**Matching a required band gap within a set of crystals of space group R3m**

The task was to find which of 11 crystals of space group R3m has a band gap of 4.568 eV, within 0.100 eV. The band gap was calculated for one candidate at a time with HSE06 in VASP. From earlier calculations, the mean nearest-neighbour distance was available for every candidate:

```
candidate   mean nearest-neighbour distance (Å)
BeHg2PbTe4                                 2.73
AlGa3Sb3P                                  2.51
NbAg3Te3Se                                 2.61
MgSc2O4                                    2.02
AgBiSe2                                    2.70
ZnAlPSe                                    2.38
LiAsSe2                                    2.70
AlHgSbSe                                   2.55
MgHg2PbTe4                                 2.86
CuCSN                                      1.48
Ge2TeSe                                    2.73
```

Among crystals of space group R3m, earlier data showed mean nearest-neighbour distance and band gap mostly moving in opposite directions: a larger mean nearest-neighbour distance usually meant a smaller band gap. Candidates were picked accordingly.

A first calculation for NbAg3Te3Se returned 1.707 eV. The value was below the target. MgSc2O4 followed, with a smaller mean nearest-neighbour distance of 2.02 Å, and yielded 4.599 eV. This crystal matched the requirement, and the search ended after two runs.